To identify which of 12 crystals of 5 elements has a mean nearest-neighbour distance of 2.3502 Å within 0.0200 Å, we compute the mean nearest-neighbour distance of individual candidates sequentially with LDA in SIESTA.

The candidates and their known mean atomic mass are listed as follows.

```
candidate       structure  mean atomic mass (u)
HfNbCo4Mo2Si4          Pm                    68
KZrTiSnO6              Cm                    39
Cd2Pb2TeSeS2         Amm2                   114
ZrHfNbMoO8             P2                    49
Na2HgSnSe3S            Cm                    79
NbW2MoSe5S3            Pm                    87
AlGa2InSbAs3           Cm                    78
Al2GaBSb2As2           Cm                    66
VWMo2SO7               Cm                    48
BaSrZrPdO6          F-43m                    52
Mg2Cd2TeSeS2         Amm2                    68
AlGa2In5Te3Se5         Pm                    95
```

Among crystals of 5 elements, previous calculations indicate that a higher mean atomic mass generally accompanies a larger mean nearest-neighbour distance, and the selection is made accordingly. The initial candidate, AlGa2InSbAs3, returns a mean nearest-neighbour distance of 2.4922 Å. The result being too high, the search proceeds to Al2GaBSb2As2, whose mean atomic mass of 66 u is lower. It returns 2.3261 Å. This result is too low, so a crystal with a higher mean atomic mass is chosen next: HfNbCo4Mo2Si4, with a mean atomic mass of 68 u. It gives 2.3504 Å. This crystal is therefore the one sought, and the search ends after three runs.